Screening crystals of three elements by band gap

The search covers 12 crystals of three elements. Target: a band gap of 1.885 eV, within 0.080 eV. Each candidate is calculated in turn, with r2SCAN+rVV10 in the unnamed plane-wave code. The mean nearest-neighbour distance of every candidate is known from earlier calculations. It is listed below.

```
candidate     structure  mean nearest-neighbour distance (Å)
WMoO6                Pm                               1.7676
SrNb6O16           Amm2                               1.9624
TiGe3O8            Pmmm                               1.8860
Sc3AlN4            Pmmm                               2.1601
GeSn3C2            P3m1                               2.3131
Mo4Te3S5             Cm                               2.4771
Al3NiRh2         P4/mmm                               2.5312
HfPdSe4            P2/m                               2.5699
NaAuSe           P4/nmm                               2.8720
GaIn3O6              R3                               2.0392
Ga2TeSe          P6_3mc                               2.4969
HfNiGe     half-Heusler                               2.5118
```

The choice is guided by earlier results for crystals of three elements. There, a larger mean nearest-neighbour distance usually means a smaller band gap. The opening candidate, NaAuSe, yields 0.000 eV. This undershoots. The search turns to Sc3AlN4, whose mean nearest-neighbour distance is smaller at 2.1601 Å. The result is 0.670 eV. The result falls short of the target. So the search moves to a smaller mean nearest-neighbour distance, picking WMoO6 (1.7676 Å). The result is 1.887 eV. This crystal fits the requirement. No further candidates are needed.